Using CHGNet 0.3.0 in the chgnet package, I looked for the strain along [010] under uniaxial stress that brings the uniaxial stress of Rb3NaH4 (Pmmm) to -0.19 GPa, to within 0.03 GPa. Keep in mind that we can run it at -1, -0.5, +0.5 and +1 %, and at no other setting.

The first setting tried was +1 %, and it gave 0.25 GPa. The value so far is too high. Since more stretching needs more tensile stress, the next setting belongs on the side that corrects this, so I tried +0.5 %, which gives 0.14 GPa.

Going by a straight line through the last two points, the target should be reached near -1.00 %. The nearest available setting, -1 %, gave -0.36 GPa. A straight line through the last two runs reaches the target at about -0.49 %. The nearest setting available is -0.5 %, which gave -0.18 GPa. That meets the target within the tolerance, so there was no need to go further. In all, the search used four runs.